**Adjustment of share of Ag replaced by Pd toward a set density for Ag (fcc)**

At which share of Ag replaced by Pd does the density of Ag (fcc) come to 10.5 g/cm³, within 0.1 g/cm³? This was answered with PBE calculations in VASP 6.6.1. Runs were possible only at 0, 25, 50, 75 and 100 %.

At 75 %, the first run gave 11.2 g/cm³.

Since the result was too high and the direction was not yet known, a run at 25 % was added. It returned 10.4 g/cm³.

That met the target of 10.5 g/cm³ within the tolerance, which closed the search.

Between the runs, 10.5 g/cm³ itself corresponded to about 31.2 %, by interpolation.